**MgZnO2 (R3m): minimum direct gap controlled by biaxial strain in the (0001) plane**

For MgZnO2 (R3m), the biaxial strain in the (0001) plane is sought at which the minimum direct gap comes to 1.55 eV (within 0.01 eV). The runs use WC in ABINIT. Before these calculations, each structure was relaxed with PBE. Runs are possible only at the following settings: 0, +1, +2 and +3 %.

A first run at 0 % yields 1.58 eV.

Since the first run sat at one end of the range and came out too high, only the settings on the opposite side are left. +1 % is next and gives 1.56 eV. That is within the tolerance. The search stops here, after two runs.